We want to find the pressure at which Ga2BAs3 (P3m1) has a lattice parameter c of 9.507 Å, to within 0.003 Å. The calculations are done with PBE in VASP 6.6.1. The runs can only be carried out at the following settings: 0, 0.5, 1 and 1.5 GPa.

The starting point is 0 GPa, with a result of 9.527 Å. Known from physics: pressure usually shortens the lattice parameters. With the current value too high, the search moves to 1 GPa and obtains 9.491 Å. A straight line through the two latest points gives about 0.56 GPa. We run the nearest available setting, 0.5 GPa, and get 9.509 Å. This lies within the tolerance around the target of 9.507 Å, so the search ends after three runs.